We have 13 crystals of two elements. We look for one with a density of 13.82 g/cm³, within 0.40 g/cm³. Each candidate is calculated separately with PET-MAD-S 1.6, using UPET.

For every candidate we already know the mean atomic mass. The table gives it.

```
candidate,mean atomic mass (u)
Au2Bi (cubic Laves),200.97
Li3Pb (Fm-3m),57.00
NiCu4 (C2/m),62.58
Al2Ni (C2/m),37.55
Ge3C (P3m1),57.48
AgAu3 (Pmm2),174.69
HfRu (CsCl type),139.78
CaAg3 (I4/mmm),90.92
AlAg (R-3m),67.43
Si2C (Pm),22.73
Cs2Se (P6_3/mmc),114.93
YPb2 (P6/mmm),167.77
YGe2 (P6/mmm),78.06
```

What do earlier results tell us? For crystals of two elements, the density is mostly higher when the mean atomic mass is higher. We pick candidates with this in mind. For Au2Bi, the first candidate, we get 15.42 g/cm³. The result lies above the target. So we turn to AgAu3, which has a lower mean atomic mass of 174.69 u. Its value is 16.32 g/cm³. The value for AgAu3 went away from the target. The mean atomic mass is clearly not the only factor. The search continues. We are too high. A crystal with a lower mean atomic mass should help. HfRu has 139.78 u and gives 13.66 g/cm³. This is the crystal sought. We found it after three runs.